Matching a set density for CdHgTeS (P3m1) by varying the biaxial strain in the (0001) plane

To find the biaxial strain in the (0001) plane giving CdHgTeS (P3m1) a density of 6.647 g/cm³ (tolerance 0.010 g/cm³), a series of PBEsol calculations was carried out in VASP. Results can only be obtained for -0.8, 0, +0.8 and +1.6 %.

A first run at 0 % yields 6.609 g/cm³. At this stage the result is too low. It is known that stretching a crystal usually lowers its density, so the search moved to -0.8 %, which gave 6.672 g/cm³. The search stops here with no setting inside the tolerance. Between the neighbouring settings -0.8 % and 0 % the result passes 6.647 g/cm³, and a straight line through the two results reaches it at roughly -0.48 %. The closest actual result is that of -0.8 %, 6.672 g/cm³.